Our target is a density of 5.89 g/cm³ for BaSrTi2O6 (Fm-3m), within 0.01 g/cm³. We vary the biaxial strain in the (111) plane and calculate each setting with PBEsol in VASP 6.6.1. We restrict the search to -3, -2, -1 and 0 %, since these are the only settings at which a run is possible.

A first calculation at 0 % gives 5.65 g/cm³. So far the result is too low. We know that stretching a crystal usually lowers its density. This points us to −1 %, and the run there gives 5.73 g/cm³. A straight line through the last two runs reaches the target at about −3.0 %. The nearest available setting is −3 %, which gives 5.89 g/cm³. That value lies close enough to the target, 5.89 g/cm³, and we stop after three runs.